### Matching a set volume per atom for Ba2ScTaO6 (P4/mmm) by varying the strain along [100] under uniaxial stress

The aim is to find the strain along [100] under uniaxial stress at which the volume per atom of Ba2ScTaO6 (P4/mmm) reaches 13.91 Å³, to within 0.01 Å³. This is determined from calculations with PBEsol in Quantum ESPRESSO. Runs can be carried out at 0, +0.5, +1 and +1.5 %, and nowhere in between.

The first run, at 0 %, gives 13.83 Å³. At this stage the result is too low. It is known that stretching a crystal usually gives it more volume, so the search moved to +1 %, which gave 13.91 Å³. This meets the target within the tolerance, so the search is complete after two runs.